Effect of biaxial strain in the (0001) plane on the volume per atom of Al (P6_3/mmc)

This search finds the biaxial strain in the (0001) plane that brings the volume per atom of Al (P6_3/mmc) to 16.52 Å³, with a tolerance of 0.03 Å³. All runs were done with PBEsol in SIESTA. Keep in mind that the calculations are available at 0, +1, +2 and +3 % and at no other settings.

The first run, at 0 %, gives 16.09 Å³. At this point the result is too low. It is known that stretching a crystal usually gives it more volume. Following that, the next run uses +1 %, and the value there is 16.29 Å³.

A straight line through the last two runs reaches the target at about +2.2 %. The nearest available setting is +2 %, which gives 16.47 Å³. We moved toward the target but did not reach it, so we continue to +3 %. The result is 16.60 Å³. No setting meets the tolerance. The target of 16.52 Å³ lies between the results for +2 % and +3 %, which are neighbours among the available settings, but neither is close enough. The closest is +2 %, at 16.47 Å³. A straight line between the two results reaches the target at about +2.4 %.